# Search of crystals of three elements for a wanted shear modulus

Among 9 crystals of three elements, which one reaches a shear modulus of 58 GPa, within 4 GPa? Candidates are calculated one by one with r2SCAN in VASP 6.6.1.

The table below lists the mean nearest-neighbour distance of each candidate, as known from earlier calculations.

| candidate | mean nearest-neighbour distance (Å) |
|---|---|
| Al4GaCo5 (P4/mmm) | 2.446 |
| Ga3SbAs2 (P3m1) | 2.491 |
| TaNbP2 (Imm2) | 2.531 |
| LuNiBi (half-Heusler) | 2.755 |
| SnSiO3 (cubic perovskite) | 1.991 |
| SrCaTe2 (P4/mmm) | 3.280 |
| AlB3As4 (Amm2) | 2.132 |
| K4I3Cl (Pm-3m) | 3.472 |
| AlNO4 (I-4) | 1.439 |

The choice is guided by a trend seen in earlier results for crystals of three elements: a larger mean nearest-neighbour distance mostly goes with a lower shear modulus. First up is Al4GaCo5, which gives 130 GPa. Since the result is above the target, I picked K4I3Cl, with a larger mean nearest-neighbour distance of 3.472 Å, and got 7 GPa. The last two results, joined by a straight line, reach the target at a mean nearest-neighbour distance of about 3.047 Å. So next is SrCaTe2, with 3.280 Å, giving 24 GPa. A straight line through the last two results puts the target at a mean nearest-neighbour distance of about 2.896 Å. Of those left, LuNiBi comes nearest (2.755 Å), and it gives 59 GPa. This one is within tolerance: LuNiBi at 59 GPa. That makes four runs in all.